Calculations with VASP at the PBE level are employed to determine the biaxial strain in the (0001) plane at which the mean nearest-neighbour distance of Ti2FeNiO6 (R3) equals 1.938 Å within 0.002 Å. In practice this question can only be addressed at -2, -1, 0, +1 and +2 %, since these are the only settings at which runs are possible.

Starting at 0 %, one obtains 1.929 Å.

The result so far was too low, and since stretching a crystal usually moves its atoms apart, the next run used +2 %, which gave 1.946 Å.

Drawing a straight line through the last two points suggests roughly +1.1 %, so the run is made at the nearest setting, +1 %, which yields 1.938 Å.

The result is therefore close enough to the target, and the search concluded after three runs.